## Screening crystals that contain yttrium for a target volume per atom

The question is which of 13 crystals that contain yttrium has a volume per atom of 12.80 Å³, within 0.40 Å³. I calculate the volume per atom for one candidate at a time with PBE in VASP.

The table lists the known mean atomic mass of each candidate.

```json
[
  {"candidate": "Y3Fe4Sn4", "structure": "Immm", "mean atomic mass (u)": 87.7},
  {"candidate": "Y3AlO6", "structure": "R3", "mean atomic mass (u)": 39.0},
  {"candidate": "YAlO3", "structure": "Imma", "mean atomic mass (u)": 32.8},
  {"candidate": "LuYV2O8", "structure": "I-4", "mean atomic mass (u)": 41.1},
  {"candidate": "YCr6Al2Ga4", "structure": "Immm", "mean atomic mass (u)": 56.4},
  {"candidate": "YSc6GaN8", "structure": "Pmm2", "mean atomic mass (u)": 33.8},
  {"candidate": "Y4NbBi2SbS14", "structure": "C2/m", "mean atomic mass (u)": 65.3},
  {"candidate": "Y2GaInO6", "structure": "P-6m2", "mean atomic mass (u)": 45.8},
  {"candidate": "Y6Mn14Fe9", "structure": "Fm-3m", "mean atomic mass (u)": 62.2},
  {"candidate": "YGa3NiGe", "structure": "I4mm", "mean atomic mass (u)": 71.6},
  {"candidate": "Y2InBN4", "structure": "Cm", "mean atomic mass (u)": 44.9},
  {"candidate": "YTlO3", "structure": "R32", "mean atomic mass (u)": 68.3},
  {"candidate": "YSc2In2N5", "structure": "Cmmm", "mean atomic mass (u)": 47.8}
]
```

In earlier results for crystals that contain yttrium, the ones with a higher mean atomic mass have mostly shown a larger volume per atom. This guides which candidate I try next. I begin with Y3Fe4Sn4 and obtain a volume per atom of 20.81 Å³. Since the result exceeds the target, I choose YCr6Al2Ga4, with a lower mean atomic mass of 56.4 u. It yields 14.74 Å³. The linear estimate points to a mean atomic mass of about 46.4 u. I take Y2GaInO6, whose mean atomic mass of 45.8 u is nearest among the remaining ones, and get 13.65 Å³. A straight line through the last two results puts the target at a mean atomic mass of about 37.5 u. Among the remaining candidates, Y3AlO6 comes nearest (39.0 u). It gives 12.89 Å³. The result is close enough to 12.80 Å³, so this crystal is my answer.